At which biaxial strain in the (001) plane does the band gap of Ba3ZrTi2O9 (P4mm) come to 1.773 eV, within 0.008 eV? Calculations with PBEsol, run in Quantum ESPRESSO 7.5, are used to find out. The settings open to calculation are limited to 0, +0.75, +1.5 and +2.25 %.

The first run, at 0 %, gives 1.836 eV. A value above the target from the first run, taken at an end of the range, leaves only one direction open. Next in that direction is +0.75 %, with a result of 1.768 eV.

As this is within the tolerance around the target, the search ends. By interpolation, a value of exactly 1.773 eV corresponds to about +0.695 %.